## Search over biaxial strain in the (001) plane for the band gap of Mg6Zn2Te7Se (Imm2)

Target: a band gap of 1.14 eV for Mg6Zn2Te7Se (Imm2), within 0.01 eV. Setting varied: biaxial strain in the (001) plane. Method: HSE06@PBE in GPAW. Before these calculations, all structures had been relaxed with PBEsol. Values are available at -2.25, -1.5, -0.75 and 0 %. Other settings have no entries.

The first run, at -1.5 %, gives 1.09 eV.

Too low. A single run gives no direction, so we try 0 %. The result is 1.14 eV. That is within the tolerance. In total the search took two runs.